The biaxial strain in the (11-20) plane required for Mg2Zn3CdO6 (P3m1) to have a mean nearest-neighbour distance of 2.147 Å, within a tolerance of 0.001 Å, is found through a series of PBEsol calculations in the unnamed plane-wave code. Calculations are available only at the settings -2.4, -1.2, 0, +1.2 and +2.4 %.

The first run, at 0 %, gives 2.140 Å.

Physical reasoning fixes the next step. The present value is too low, and stretching a crystal usually moves its atoms apart, so the search continues with +1.2 %, giving 2.143 Å.

The last two runs, joined by a straight line, point to roughly +2.8 %. At +2.4 %, the closest setting that can be used, the result is 2.146 Å.

With the result inside the tolerance, the search is complete after three runs.